We determine the biaxial strain in the (100) plane for which the density of RuSn2 (I4/mcm) equals 9.194 g/cm³ within 0.020 g/cm³, and we do so by running PET-OMat-S calculations in UPET. Only the settings -1.6, -0.8, 0, +0.8 and +1.6 % are open to us for calculations.

At 0 %, our first run yields 9.327 g/cm³.

The current value is too high, and stretching a crystal usually lowers its density. The next setting is therefore +1.6 %. It returns 9.149 g/cm³.

The runs at 0 % and +1.6 % fall on opposite sides of the target. We try +0.8 % in between and get 9.236 g/cm³.

Settings +0.8 % and +1.6 % sit next to each other, and their results enclose 9.194 g/cm³. Neither one is close enough, so the search ends without a match. The nearest result comes from +0.8 % (9.236 g/cm³). Interpolating linearly between them gives about +1.19 %.